At which strain along [100] under uniaxial stress does the volume per atom of Zn7Se6S (Imm2) reach 22.10 Å³, within 0.02 Å³? PET-OMAD-S calculations in UPET answer this. Calculations are available only at the following settings: -1.2, 0, +1.2 and +2.4 %.

At 0 %, the first run yields 21.89 Å³.

Because stretching a crystal usually gives it more volume and the value so far is too low, +2.4 % is the setting to try next. It gives 22.10 Å³.

The result meets the target of 22.10 Å³ within the tolerance, so no further run is needed. The search took two runs.